## Finding the biaxial strain in the (001) plane that gives SrS (rock salt) a chosen Young's modulus

Goal: find the biaxial strain in the (001) plane at which the Young's modulus of SrS (rock salt) equals 78.6 GPa to within 0.9 GPa. Method: PBEsol calculations in Quantum ESPRESSO 7.5. Runs can be done at 0, +1.2, +2.4 and +3.6 %, and at no other setting.

We start at +3.6 %. The result is 72.4 GPa. The result of the first run, made at the edge of the range of settings, was below the target. This leaves settings on one side only. Of these, +2.4 % is run next, with the result 76.8 GPa. That was a step in the right direction, though not far enough. At 0 %, further on, the result is 85.5 GPa. The results at 0 % and +2.4 % enclose the target. A run at +1.2 %, between them, gives 81.2 GPa. The search ends without a match. The target of 78.6 GPa lies between the results for the neighbouring settings +1.2 % and +2.4 %, but neither result is within the tolerance. The closer of the two is +2.4 %, with 76.8 GPa. A straight line between the two results reaches the target at about +1.9 %.